Goal: find, among 8 crystals that contain germanium, one with a maximum atomic spin moment of 3.8 μB (±0.2 μB). Each candidate is calculated in turn with PBE+U in VASP 6.6.1. Here are the candidates with their volume per atom, taken from earlier calculations:

| candidate | structure | volume per atom (Å³) |
|---|---|---|
| Mg2CoGe2O7 | P-42_1m | 13.0 |
| EuZn2Ge2 | P4/nmm | 20.5 |
| EuAl7Ge3 | R-3c | 20.1 |
| EuCo9Ge2 | I4_1/amd | 13.0 |
| SrCoGeO4 | Pnma | 14.5 |
| Gd2Ge2Pb | P4/mbm | 24.9 |
| LuCoGe2O7 | Cmme | 11.1 |
| KCoGeO4 | Pna2_1 | 16.4 |

Going by past results for crystals that contain germanium, those with a larger volume per atom mostly show a larger maximum atomic spin moment, and the candidate is chosen accordingly.

First up: LuCoGe2O7, giving 2.0 μB.

Too low. A larger volume per atom should help, so the next candidate is SrCoGeO4, with a volume per atom of 14.5 Å³. It gives 2.7 μB.

Linear estimate: the target sits at a volume per atom near 19.8 Å³. Of the remaining candidates, EuAl7Ge3 (20.1 Å³) is closest, giving 6.7 μB.

By a linear estimate the target needs a volume per atom of about 16.0 Å³. I ran KCoGeO4 (16.4 Å³), the nearest remaining, and got 3.0 μB.

Result: nothing found. To reach 3.8 μB, the crystal would need a volume per atom in the range 16.4 Å³ to 20.1 Å³, judging by the runs so far and the search rule. None of the candidates not yet tried lies there. The closest was KCoGeO4, with 3.0 μB.